**Search among films that contain indium for a crystal with a given work function**

Candidates from 8 films that contain indium are calculated one by one with PBE in VASP 6.6.1 until one has a work function of 3.77 eV within 0.04 eV. Previously calculated mean nearest-neighbour distances of the candidates are given in the table below.

```
candidate	crystal structure	film	mean nearest-neighbour distance (Å)
Ti2In3(001)	–	12 Å, Ti at the surface	3.0029
In2Cu3Au3Sb4(10-10)	–	11 Å, In at the surface	2.6959
Lu2In3N5(001)	Immm	8.3 Å	2.3036
YSc2Ga2InN6(010)	–	7 Å, Ga at the surface	2.2283
In2Au5(001)	–	12 Å, In at the surface	2.9087
InSe(010)	Pnnm	16.7 Å	2.7102
Al3In(0001)	P6_3/mmc	7.7 Å	2.9045
InP(10-10)	NiAs type	13.4 Å	2.7592
```

For films that contain indium, earlier results indicate that the work function is mostly smaller where the mean nearest-neighbour distance is larger. This guides the choice.

InP(10-10) comes first and gives 5.28 eV.

The value exceeds the target, so Ti2In3(001), with a larger mean nearest-neighbour distance of 3.0029 Å, comes next and gives 3.75 eV.

It is thus the crystal sought, identified after two runs.